How to find the thickness of a film with (11-20) faces that gives Al2CS (R3m) a wanted ionisation energy

Using LDA in CP2K, we calculate the ionisation energy of Al2CS (R3m) at several settings of the thickness of a film with (11-20) faces, looking for the one that gives 4.936 eV within 0.009 eV. Before these calculations, the crystal structures had been relaxed with a different method, PBE. Runs are available at 3.5, 6.9, 10.4 and 13.8 Å and at no other settings.

A first calculation at 6.9 Å yields 4.885 eV. The value is below the target, but a single run does not show the direction. A second run at 10.4 Å gives 4.793 eV. That was the wrong direction. Turning around, we try 3.5 Å and get 4.942 eV. We are now close enough to the target of 4.936 eV, and the search is complete after three runs.